# Screening crystals of space group P4/mmm that contain platinum for a set value of elastic constant C44

The goal is a crystal with an elastic constant C44 of 95.89 GPa, within 3.00 GPa, from among 10 crystals of space group P4/mmm that contain platinum. Each candidate is computed separately using MACE-MPA-0 in MACE. Earlier calculations provide the following volume per atom for the candidates.

```
candidate   volume per atom (Å³)
Fe2NiCuPt4                  13.9
MnNi9Pt2                    12.0
Al4CuPt                     17.1
Fe6Pd5Pt                    14.0
Al3Cu2Pt                    13.7
V3Zn8Pt                     14.3
Co2PtRuSi8                  14.2
TiCu9Pt2                    13.0
Mn2Ni9Pt                    11.7
V6PdPt                      13.8
```

Among crystals of space group P4/mmm that contain platinum, a larger volume per atom has mostly gone with a lower elastic constant C44 in earlier results. The choice of candidates follows this.

The calculation for Al4CuPt, the first candidate, yields 40.94 GPa. Since the value is too low, the search moves to a smaller volume per atom. Fe2NiCuPt4, with 13.9 Å³, gives 107.33 GPa. The last two results, taken on a straight line, point to a volume per atom near 14.5 Å³. The next candidate is therefore V3Zn8Pt, at 14.3 Å³, which gives 86.61 GPa. The value lies below the target. Next comes Fe6Pd5Pt, which has a smaller volume per atom, namely 14.0 Å³, and gives 97.39 GPa. This crystal fulfils the condition. The search ends after four runs.